The question here is which of 10 crystals of three elements has a Young's modulus of 35.9 GPa, within 7.0 GPa, where the Young's modulus is calculated with PBE in VASP one candidate at a time.

Earlier calculations already give the volume per atom of each candidate, as listed in the table below.

| candidate | structure | volume per atom (Å³) |
|---|---|---|
| Y2CdSe4 | spinel | 29.351 |
| AlRuO3 | cubic perovskite | 10.163 |
| ScTaO4 | Cmmm | 12.193 |
| BaZrO3 | cubic perovskite | 15.118 |
| SrMg2Bi2 | P-3m1 | 32.693 |
| In5AsP4 | Imm2 | 27.036 |
| TiNiSi2 | P4/mmm | 12.857 |
| ZnCd2Te3 | P3m1 | 33.967 |
| Zn5Te3Se2 | R3m | 27.138 |
| Al3BiSb2 | I-4m2 | 31.205 |

Since earlier results for crystals of three elements show that those with a larger volume per atom mostly have a lower Young's modulus, we let the volume per atom guide which candidate comes next.

A first calculation for SrMg2Bi2 gives a Young's modulus of 53.8 GPa.

The target lies below this value. The next crystal should have a larger volume per atom, and ZnCd2Te3, at 33.967 Å³, is chosen. Its result is 40.3 GPa.

Since the result agrees with the target value, 35.9 GPa, within the tolerance, this is the crystal we wanted.